**Finding a crystal with a given formation energy among crystals that contain lead**

The aim was to find, among 12 crystals that contain lead, one whose formation energy is -0.473 eV/atom to within 0.090 eV/atom, calculating candidates one after another with MACE-MPA-0 in MACE.

From earlier calculations, the candidates have the following values of volume per atom.

| candidate | volume per atom (Å³) |
|---|---|
| ZnPb3S4 (R-3m) | 24.2 |
| ScTaPb2O6 (Imm2) | 14.2 |
| LaTaPb2O6 (C2/m) | 15.8 |
| Pb2TeSe (Pm) | 32.8 |
| ZrSiPb2O6 (P4mm) | 13.0 |
| Zn2GePbO6 (R3) | 11.4 |
| SrGe2PbO6 (P4/mmm) | 11.7 |
| SrZrTiPbO6 (Pmm2) | 14.0 |
| Ti2SnPbS6 (P4/mmm) | 21.2 |
| Mg4PbTe4Se (R3m) | 35.3 |
| HfAl2PbO6 (R32) | 10.9 |
| SnPb3Te2S2 (P4/mmm) | 31.1 |

Earlier results for crystals that contain lead show that those with a larger volume per atom mostly have a higher formation energy, which guides the choice among these candidates.

A first calculation for ZrSiPb2O6 yields a formation energy of -2.249 eV/atom. The result is under the target, so the next choice was Pb2TeSe, with its larger volume per atom of 32.8 Å³. It gives -0.493 eV/atom. This lies within the tolerance around the target of -0.473 eV/atom, so this crystal is the one sought, found after two runs.